The uniaxial strain along z is varied until the volume per atom of Pt (fcc), calculated with r2SCAN in the unnamed plane-wave code, lies within 0.02 Å³ of 15.00 Å³. The choice is limited to -3, -2.5, -2, -1.5, -1, -0.5 and 0 %, since runs are possible only there.

The first run, at 0 %, gives 15.31 Å³. -0.5 % comes next and gives 15.23 Å³. It was chosen because the value so far is too high and stretching a crystal usually gives it more volume. A straight line through the last two runs reaches the target at about -1.94 %. The nearest available setting, -2 %, gives 15.01 Å³. That lies close enough to the target of 15.00 Å³, and the search stops here.

The complete set of runs, in chronological order, is given in the table.

| strain (%) | volume per atom (Å³) |
|---|---|
| 0 | 15.31 |
| -0.5 | 15.23 |
| -2 | 15.01 |